### Finding a crystal with a set band gap among crystals that contain strontium

The task is to find, among 10 crystals that contain strontium, a crystal whose band gap is 3.13 eV to within 0.10 eV. Each candidate is calculated separately using GPAW with PBEsol.

Here is the mean atomic mass of every candidate, known in advance.

| candidate | mean atomic mass (u) |
|---|---|
| BaSrO2 (P4/mmm) | 64.24 |
| SrCaO2 (Pnma) | 39.92 |
| Sr2Al2GaGe (Pmm2) | 61.93 |
| Sr2Zr2Te3Se3 (Amm2) | 97.74 |
| SrCaGe (Pnma) | 66.78 |
| Sr2AlCdHg4 (R-3m) | 139.62 |
| SrPt2As2 (P4/nmm) | 125.52 |
| SrZrTiPbO6 (P4mm) | 52.99 |
| Sr2ZnWO6 (Fm-3m) | 52.05 |
| SrPd2AsP (Fmm2) | 81.27 |

Earlier results for crystals that contain strontium indicate that the band gap tends to be smaller when the mean atomic mass is higher, so I chose candidates with this in mind. The first calculation, for SrZrTiPbO6, gives 1.82 eV. The value is too low. So the next pick is SrCaO2, whose mean atomic mass is lower, at 39.92 u. It gives 3.12 eV. This crystal is the one that matches the target of 3.13 eV, so the search is complete.